# Search among crystals of space group P3m1 for a target minimum direct gap

To find which of 17 crystals of space group P3m1 reaches a minimum direct gap of 3.88 eV within 0.20 eV, we ran HSEsol calculations in the unnamed plane-wave code, one candidate at a time. The structures used here had been relaxed beforehand with PBEsol. The candidates and their already known mean atomic masses were as follows.

```
candidate   mean atomic mass (u)
LaY2AlO6                      44
ScGa2InN4                     44
NaLiO2                        15
ZnSnO2                        54
LaLuY2O6                      59
GaBP2                         36
AlGaInP3                      51
LaY2GaO6                      48
AlGaInSb3                     96
CaZn5O6                       39
LaScO3                        46
NaLiS2                        24
Al2GaN3                       28
AlGa2Sb2As                    81
MgZnO2                        30
GaIn2N3                       57
Al3Sb2As                      67
```

We used a trend from earlier results for crystals of space group P3m1: those with a higher mean atomic mass mostly have a smaller minimum direct gap. We started with MgZnO2, which gave 3.41 eV. The value was below the target. We moved to a lower mean atomic mass and took NaLiS2 (24 u), which gave 2.23 eV. Against the rule of thumb, NaLiS2 took the result further from the target. The mean atomic mass alone did not decide it, and we continued. Since the result was too low, we chose NaLiO2, with a lower mean atomic mass (15 u). Its result was 3.95 eV. That matched the target of 3.88 eV, and no further crystals were checked.